Searching oxygen vacancies in crystals that contain oxygen for a chosen defect formation energy

We're looking among 15 oxygen vacancies in crystals that contain oxygen for one with a defect formation energy of 0.9 eV, give or take 0.2 eV. Each candidate is calculated with PBE in VASP, one after the other. So before starting, here is the maximum shift of a host atom of each candidate, as found in earlier calculations.

| candidate | crystal structure | defect | max. shift of a host atom (Å) |
|---|---|---|---|
| Mg3Zn2CdO6 | P3m1 | O vacancy (site 6 of 6), cell of 35 atoms | 0.16 |
| Sr2NbRuO6 | I4/m | O vacancy (6-fold site), cell of 29 atoms | 0.21 |
| SiGeSn2O8 | C2/m | O vacancy (next to 1 Ge, 1 Si and 1 Sn), cell of 35 atoms | 0.82 |
| Zr3HfO8 | Amm2 | O vacancy (site 2 of 6), cell of 23 atoms | 0.09 |
| HfSnO4 | Cmmm | O vacancy (next to 1 Hf and 2 Sn), +1.6% biaxial strain in the (100) plane, cell of 23 atoms | 0.16 |
| Zr3GeO8 | I-42m | O vacancy (3-fold site), cell of 23 atoms | 0.17 |
| NbO2 | – | O vacancy, sheet, cell of 35 atoms | 1.09 |
| YScSi2O7 | C2 | O vacancy (site 2 of 4), cell of 32 atoms | 0.20 |
| SiO2 | P2_13 | O vacancy (site 2 of 2), cell of 23 atoms | 0.86 |
| MgZnSn2O6 | R3 | O vacancy (site 1 of 2), cell of 39 atoms | 0.25 |
| HfSi2SnO8 | Cmm2 | O vacancy (site 3 of 4), cell of 23 atoms | 0.66 |
| Li2O | antifluorite | O vacancy, cell of 47 atoms | 0.08 |
| BaZrO3 | I4/mcm | O vacancy (site 1 of 2), cell of 29 atoms | 0.04 |
| BaTiO3 | P4mm | O vacancy (next to 2 Ti), cell of 29 atoms | 0.12 |
| MgZn5O6 | R3 | O vacancy (site 1 of 4), cell of 23 atoms | 0.27 |

Earlier results for oxygen vacancies in crystals that contain oxygen show that those with a larger maximum shift of a host atom mostly have a lower defect formation energy. That gives us a way to choose the next candidate.

1. For the first run we take the O vacancy in MgZn5O6 and get 4.2 eV.
2. The result is above the target, so we pick a crystal with a larger maximum shift of a host atom, namely the O vacancy in SiGeSn2O8 at 0.82 Å, and get 3.6 eV.
3. The value is above the target, so we move to the O vacancy in NbO2, with its larger maximum shift of a host atom of 1.09 Å. It gives -0.7 eV.
4. The result is below the target, so we pick a crystal with a smaller maximum shift of a host atom, namely the O vacancy in SiO2 at 0.86 Å, and get 1.0 eV.

So this crystal is the match, and the search ends after four runs.